At what biaxial strain in the (001) plane does the minimum optical phonon frequency of Li2AgSb (Cmcm) reach 29 cm⁻¹, to within 1 cm⁻¹? This is answered with a series of PBE calculations in VASP. Calculations can be carried out only at 0, +0.8, +1.6 and +2.4 %, so any answer is restricted to these settings.

The search begins with a run at +0.8 %. The result is 26 cm⁻¹. This is too low, and one run does not show which way to go, so a second run is made at +2.4 %. It gives 18 cm⁻¹. Drawing a straight line through the two most recent points suggests about +0.20 %. The closest setting that can be used is 0 %, yielding 29 cm⁻¹. That is within the tolerance of the target value, and no further runs are needed.